Which of 14 point defects in crystals that contain gallium has a defect formation energy of 3.13 eV, within 0.20 eV? To find out, I calculated the defect formation energy for one candidate at a time. I used r2SCAN+D3(BJ) in VASP 6.6.1. Earlier calculations provide the maximum shift of a host atom of all candidates. These values are listed below.

```
candidate    crystal structure                                                       defect  max. shift of a host atom (Å)
GaIn2S4                   P3m1                   S vacancy (next to 3 In), cell of 27 atoms                          0.511
GaInSe2                   P3m1            Ga-on-In antisite (site 3 of 3), cell of 36 atoms                          0.168
Ga2TeSe                 P6_3mc                          Se-on-Te antisite, cell of 32 atoms                          0.057
Ga4Se3S                   P3m1                   Ga vacancy (site 1 of 8), cell of 47 atoms                          2.221
GaGeTe                    R-3m                          Te-on-Ge antisite, cell of 24 atoms                          0.346
GaIn3Se3S                 P3m1         In vacancy (next to 1 In and 3 Se), cell of 31 atoms                          1.250
Ga3InS4                   P3m1                    S vacancy (site 4 of 4), cell of 31 atoms                          0.139
NbGaSe2S2                   Pm                    S vacancy (2-fold site), cell of 23 atoms                          0.772
Ga4Te3Se                  P3m1                   Ga vacancy (site 2 of 4), cell of 31 atoms                          1.211
Ga8Te2Se3S3                 P1                   Te vacancy (site 2 of 2), cell of 31 atoms                          0.363
Ga7InTe3Se5               P3m1            Te-on-Se antisite (site 1 of 5), cell of 48 atoms                          0.100
Ga3InTe2S2                P3m1             S-on-Te antisite (site 1 of 2), cell of 32 atoms                          0.109
Ga2SeS                     R3m  Se-on-Ga antisite (next to 1 Ga and 3 Se), cell of 28 atoms                          0.466
GaInS2                  P6_3mc                          Ga-on-In antisite, cell of 32 atoms                          0.173
```

We use a trend to guide the search. For point defects in crystals that contain gallium, earlier results link a larger maximum shift of a host atom to a higher defect formation energy in most cases.

For the first run, I chose the S-on-Te antisite in Ga3InTe2S2. Its calculated defect formation energy is -0.83 eV. The result falls short of the target. The next crystal needs a larger maximum shift of a host atom. The In vacancy in GaIn3Se3S fits this with 1.250 Å. Its result is 3.24 eV. This crystal meets the target. No further candidates need to be checked.